Exercise: at which pressure does the lattice parameter a of Co3NiSi4 (R3) reach 6.259 Å, within 0.003 Å? Calculations with CHGNet 0.3.0 in the chgnet package answer this. The search is restricted to 0, 1.5, 3 and 6 GPa, since no other settings can be run.

The first run, at 0 GPa, gives 6.280 Å. Because pressure usually shortens the lattice parameters, a result that is too high calls for 1.5 GPa next. It gives 6.259 Å. The result meets the target 6.259 Å within the tolerance, so no further run is needed.